Setting the thickness of a film with (110) faces for a given electron affinity of AlN (zinc blende)

Sought is the thickness of a film with (110) faces at which AlN (zinc blende) has an electron affinity of 2.894 eV (within 0.010 eV). Calculations with PBE in GPAW 26.7.0 are used for this. All structures had been relaxed beforehand, with r2SCAN. Runs can be performed at the following settings only: 6.2, 7.7, 9.3 and 10.8 Å.

A first run at 6.2 Å gives 3.148 eV. Too high a value was returned by the first run, made at an extreme setting. This left settings on a single side, of which 9.3 Å was taken next. It gave 2.948 eV.

The search is continued in the same direction, to 10.8 Å. This gives 2.893 eV. The result lies close enough to the target, and no further runs are needed. In total, three runs were made.

All runs described above are listed in the table below, in the order in which they were carried out.

```
thickness (Å),electron affinity (eV)
6.2,3.148
9.3,2.948
10.8,2.893
```